Which of 10 crystals of three elements has a minimum direct gap of 2.7 eV, within 0.2 eV? The minimum direct gap is calculated with PBEsol0 in VASP, one candidate at a time. The mean nearest-neighbour distance of each candidate is known from earlier calculations:

| candidate | mean nearest-neighbour distance (Å) |
|---|---|
| Al6AsN5 (P31m) | 1.925 |
| In6AsN5 (P31m) | 2.174 |
| Ga3InAs4 (P-43m) | 2.462 |
| Ga3InSb4 (P-43m) | 2.656 |
| MgSiAs2 (I-42d) | 2.405 |
| Ga3InP4 (P-43m) | 2.376 |
| Mg2CdO3 (I4/mmm) | 2.091 |
| CaSiAs2 (I-42d) | 2.475 |
| Mg2ZnO3 (I4/mmm) | 2.089 |
| Sc6AsN5 (P31m) | 2.119 |

Among crystals of three elements, those with a larger mean nearest-neighbour distance have mostly had a smaller minimum direct gap in earlier results, and the choice of candidates follows this.

First candidate: Mg2ZnO3, giving 6.0 eV.

This is too high, so a crystal with a larger mean nearest-neighbour distance comes next: CaSiAs2, with 2.475 Å. It gives 2.6 eV.

The result is within the tolerance, and this crystal is the one sought.